Sequential r2SCAN calculations in VASP are used to identify, among 15 crystals of two elements, a crystal with a minimum direct gap of 2.47 eV within 0.20 eV. Previously calculated formation energies for all candidates are as follows.

\begin{tabular}{lrr}
\hline
candidate & structure & formation energy (eV/atom) \\
\hline
SiO2 & P3\_221 & -3.06 \\
SnO2 & Fddd & -1.39 \\
MgS & NiAs type & -1.65 \\
SiO2 & rutile & -2.92 \\
CdP2 & Pna2\_1 & -0.20 \\
TiO2 & P6\_222 & -3.22 \\
AlN & WC type & -0.81 \\
CaC2 & I4/mmm & -0.21 \\
Si9C & I-4 & 0.05 \\
CaF2 & P4/mmm & -4.01 \\
SnO2 & Cc & -1.42 \\
CrSi2 & P6\_222 & -0.24 \\
SiGe & wurtzite & 0.04 \\
SnO2 & C222\_1 & -1.41 \\
Si3Ge5 & P-43m & 0.01 \\
\hline
\end{tabular}

The selection is guided by earlier results for crystals of two elements: in these, the minimum direct gap mostly falls as the formation energy rises.

1. The first calculation, for Si9C, yields 1.35 eV.
2. The value falls short of the target. CrSi2, whose formation energy is lower at -0.24 eV/atom, is calculated next. It gives 0.79 eV.
3. CrSi2 departs from the assumed trend, so factors other than formation energy also contribute. The search continues. Since the value was too low, I went for SnO2 (Fddd), with a lower formation energy of -1.39 eV/atom. It came out at 2.66 eV.

With this result, the crystal matching the target of 2.47 eV is found.